At which biaxial strain in the (0001) plane does the strain normal to the plane of Sc2Ge2Te5 (P-3m1) reach 1.80 %, within 0.20 %? LDA calculations in CP2K 2026.2 answer this. Calculations are available only at -2.4, -1.2, +1.2 and +2.4 %.

Starting at +1.2 %, the value is -0.85 %.

It is known that a crystal that is stretched in a plane usually gets thinner across it. The value so far is too low, so the search continues with -2.4 %, which yields 1.68 %.

This is within the tolerance, so the search ends.